The aim here is to find the biaxial strain in the (10-10) plane at which the density of Ta6CN2 (P312) reaches 15.27 g/cm³, within 0.03 g/cm³. Calculations with PBE in VASP provide the answer. Runs are available at -1.6, -0.8, 0, +0.8 and +1.6 % and at no other settings.

To begin with, a run at -0.8 % gives 15.41 g/cm³. It is known that stretching a crystal usually lowers its density. Since the value found so far is too high, the search shifts accordingly to 0 %, where the result is 15.26 g/cm³. With that, the target of 15.27 g/cm³ is met within the tolerance, and two runs turned out to be enough.